## Screening crystals that contain silver by basal-plane lattice thermal conductivity at 300 K

Using PBEsol in VASP, I calculate the basal-plane lattice thermal conductivity at 300 K of 11 crystals that contain silver one at a time until one gives 46.15 W/(m K) within 2.00 W/(m K). I already have the mean atomic mass for every candidate, as listed here.

\begin{tabular}{lrr}
\hline
candidate & structure & mean atomic mass (u) \\
\hline
TlAgHg2Te4 & I-42m & 153 \\
GaInAg2O4 & P-3m1 & 58 \\
InCd2AgSe4 & I-42m & 95 \\
TlCd2AgSe4 & I-42m & 107 \\
CoAgO2 & P6\_3/mmc & 50 \\
YAgO2 & P6\_3/mmc & 57 \\
Ba2AgClO2 & R-3m & 75 \\
InAgHg2Te4 & I-42m & 142 \\
GaAgTe2 & I-42d & 108 \\
AlAgO2 & P6\_3/mmc & 42 \\
GaAgO2 & R-3m & 52 \\
\hline
\end{tabular}

Earlier results for crystals that contain silver show that those with a higher mean atomic mass mostly have a lower basal-plane lattice thermal conductivity at 300 K. I used this to choose among the candidates. For Ba2AgClO2, the first candidate, I get 3.27 W/(m K). The last result falls short, so I turn to AlAgO2, whose mean atomic mass of 42 u is lower. This gives 45.50 W/(m K). This is the crystal I was looking for.